This section concerns the biaxial strain in the (110) plane needed for the band gap of SrF2 (fluorite) to reach 6.905 eV, within a tolerance of 0.009 eV. I ran PBE calculations in FLEUR MaX-R8.1 at successive settings. For the geometries, I used structures relaxed beforehand with a different method, PBEsol. Calculations can be carried out only at the following settings: -1.6, -0.8, 0, +0.8 and +1.6 %.

I began at 0 % and obtained 7.033 eV. The result is too high, but one point cannot show the direction of change, so I added a run at −1.6 %. This gave 7.081 eV. The value moved away from the target. I therefore reversed direction and ran at +0.8 %, obtaining 6.969 eV. A straight line through the last two runs reaches the target at about +2.17 %. The nearest available setting is +1.6 %, which gave 6.903 eV. This is close enough to 6.905 eV to fall within the tolerance, so no further runs were needed.